The task is to find, among 9 crystals of four elements, one with a minimum direct gap of 3.74 eV, to within 0.09 eV. Each candidate needs its own mBJ calculation in VASP. The structures come from an earlier relaxation with PBE, not with the method used here.

The table below lists the mean atomic mass of every candidate, which is already known.

```
candidate   structure  mean atomic mass (u)
Zr2Co2SbP         R3m                    76
SrSc2HfO6      P4/mmm                    45
InGaZnO4          R3m                    45
Cu2HgSiSe4        I-4                    84
La3Ti2N3O4       Immm                    52
Al2GaInO6       P-6m2                    33
ZnIn6SiN8        P3m1                    56
YAlInN3          P3m1                    45
HfTi2RuO8        P422                    42
```

Past results for crystals of four elements guide the search. In these crystals a higher mean atomic mass mostly means a smaller minimum direct gap.

First you compute ZnIn6SiN8 and get 0.69 eV.

The result lies below the target. You move to a lower mean atomic mass and pick Al2GaInO6 (33 u), which yields 3.71 eV.

The value is close enough to 3.74 eV, so this crystal is the answer.